Screening crystals of four elements for a given mean nearest-neighbour distance

Among 11 crystals of four elements, which reaches a mean nearest-neighbour distance of 2.602 Å to within 0.040 Å? Calculations with VASP at the PBEsol level, one crystal at a time, decide it.

Listed below is the mean atomic mass of each candidate, already known:

```json
[
  {"candidate": "Si2Ge4SnPb (P3m1)", "mean atomic mass (u)": 84.1},
  {"candidate": "LaCeFe2Ge2 (P4mm)", "mean atomic mass (u)": 89.3},
  {"candidate": "VNiSiGe (Pmn2_1)", "mean atomic mass (u)": 52.6},
  {"candidate": "Zr2Ta3CrN6 (P3m1)", "mean atomic mass (u)": 71.8},
  {"candidate": "Al2GaB3N6 (P3m1)", "mean atomic mass (u)": 20.0},
  {"candidate": "Y2Sc2AlN5 (R-3m)", "mean atomic mass (u)": 36.5},
  {"candidate": "WMoP2O10 (P4mm)", "mean atomic mass (u)": 35.8},
  {"candidate": "Ga6AsP2N3 (P3m1)", "mean atomic mass (u)": 49.8},
  {"candidate": "ZrHfSnS6 (P3m1)", "mean atomic mass (u)": 64.5},
  {"candidate": "Zr2Ta3Si2C3 (R3m)", "mean atomic mass (u)": 81.8},
  {"candidate": "AlGa2BAs4 (P3m1)", "mean atomic mass (u)": 59.6}
]
```

For crystals of four elements, earlier results mostly pair a higher mean atomic mass with a larger mean nearest-neighbour distance, and this guides the search.

The search begins with Ga6AsP2N3, at 2.084 Å.

Too low. Next is Si2Ge4SnPb, with the higher mean atomic mass of 84.1 u, giving 2.483 Å.

Since the value is too low, we pick LaCeFe2Ge2 with its higher mean atomic mass (89.3 u) and obtain 2.567 Å.

The target, 2.602 Å, is met within tolerance, so the search ends with this crystal after three runs.